The task: find the biaxial strain in the (0001) plane at which Zn6SeS5 (P3m1) has a minimum direct gap of 2.83 eV, within 0.01 eV. We use GLLB-SC in GPAW for each run. The geometry of each crystal was relaxed earlier, using PBEsol. The calculations can be done at -3, -2, -1 and 0 %. No other settings are available.

First run: at −3 %, we get 2.75 eV. The first run sat at one end of the settings, and the value was too low. There is nowhere to go but the other way. So the next run uses −1 %, which gives 2.89 eV. From the last two runs, a linear estimate puts the target at about −1.9 %. We take −2 %, the closest available. It gives 2.83 eV. Target met: −2 % gives 2.83 eV. In total we made three runs.